### Finding a wanted elastic constant C11 among crystals with the wurtzite structure

Which of 9 crystals with the wurtzite structure has an elastic constant C11 of 920.03 GPa, within 10.00 GPa? You calculate the elastic constant C11 for one candidate at a time with PET-MAD-S 1.6+D3(BJ) in UPET.

Previous calculations supply the volume per atom of all candidates, listed below.

\begin{tabular}{lr}
\hline
candidate & volume per atom (Å³) \\
\hline
InP & 25.354 \\
CdTe & 34.551 \\
BN & 5.847 \\
InAs & 27.991 \\
AlN & 10.302 \\
GaN & 11.269 \\
AlSb & 29.092 \\
InN & 15.401 \\
InSb & 34.390 \\
\hline
\end{tabular}

Past results for crystals with the wurtzite structure guide the search. In these crystals a larger volume per atom mostly means a lower elastic constant C11.

1. The search begins with InAs. The calculation yields an elastic constant C11 of 95.28 GPa.
2. The result lies below the target. You move to a smaller volume per atom and pick BN (5.847 Å³), which yields 926.34 GPa.

That matches the target of 920.03 GPa, and the search ends after two runs.